A target minimum direct gap among single layers

The question here is which of 8 single layers has a minimum direct gap of 1.89 eV, within 0.08 eV. The minimum direct gap is calculated for one candidate at a time with r2SCAN+D3(BJ)-ATM in the unnamed code. The table below lists the mean nearest-neighbour distance of each candidate, taken from earlier calculations.

```
candidate   mean nearest-neighbour distance (Å)
CdMoTeO6                                   1.86
ZrHfSn2S8                                  2.54
Li3AlGa2S6                                 2.32
Sn4Se5S3                                   2.63
V2Pd3S8                                    2.17
InSe                                       2.64
MoTeS                                      2.52
W2SeS3                                     2.42
```

For single layers, earlier results indicate that a larger mean nearest-neighbour distance usually comes with a smaller minimum direct gap. The search uses this as a guide.

The first candidate is MoTeS, with a minimum direct gap of 0.37 eV. Too low a result points to a smaller mean nearest-neighbour distance, and V2Pd3S8, at 2.17 Å, is calculated next, yielding 2.00 eV. To bring the value down, the next candidate is Li3AlGa2S6, whose mean nearest-neighbour distance is larger at 2.32 Å. The result is 3.26 eV. The result for Li3AlGa2S6 moved away from the target, against the rule of thumb, so mean nearest-neighbour distance is not all that counts. The search continues. To bring the value down, the next candidate is W2SeS3, whose mean nearest-neighbour distance is larger at 2.42 Å. The result is 1.89 eV. Since the result is close enough to the target of 1.89 eV, this is the crystal sought, found after four runs.